**Which of the crystals that contain arsenic had the band gap we wanted**

The question was which of 13 crystals that contain arsenic had a band gap of 4.208 eV, within 0.100 eV. We calculated the band gap one candidate at a time, with G0W0@PBE in VASP. We did not relax the structures in these runs. That had been done beforehand with PBE.

What we knew going in was the mean atomic mass of each candidate, shown below.

| candidate | structure | mean atomic mass (u) |
|---|---|---|
| Ga3SbAsP | Cm | 72.80 |
| CaAs2O6 | P-31m | 31.77 |
| Li3As | Fm-3m | 23.94 |
| Al3InSb2As2 | Pmm2 | 73.64 |
| FeAs2 | Pnnm | 68.56 |
| Al3BAs4 | P-43m | 48.93 |
| Ga4As3P | P3m1 | 66.83 |
| Ga3As2P | Imm2 | 65.00 |
| Al2GaInSb2As2 | Fmm2 | 78.98 |
| ScInAsN | P3m1 | 62.18 |
| Al3BAs4 | P-4m2 | 48.93 |
| KAs4IO6 | P6/mmm | 46.81 |
| RuAsP | Pmn2_1 | 68.99 |

The choice was guided by earlier results for crystals that contain arsenic, where those with a higher mean atomic mass mostly had a smaller band gap. We started with Al2GaInSb2As2, which gave 0.647 eV. The value was too low. Next came KAs4IO6, a crystal with a lower mean atomic mass (46.81 u), and it gave 4.176 eV. So this was the crystal we had been looking for.